## Solving for biaxial strain in the (001) plane: the mean nearest-neighbour distance of Si2Ge3Sn (I-4m2)

We look for the biaxial strain in the (001) plane that brings the mean nearest-neighbour distance of Si2Ge3Sn (I-4m2) to 2.4476 Å within 0.0020 Å, using PBEsol in GPAW 26.7.0. The set of possible settings consists of -1.5, -0.75, 0, +0.75 and +1.5 % and nothing in between.

The first run, at 0 %, gives 2.4563 Å.

The current result is too high. We use the fact that stretching a crystal usually moves its atoms apart and choose -1.5 % as the next setting. This run gives 2.4407 Å.

The linear estimate from the last two runs points to about -0.84 %. We run at -0.75 %, the closest available setting, and obtain 2.4484 Å.

With this run the target 2.4476 Å is met within the tolerance. The search is complete after three runs.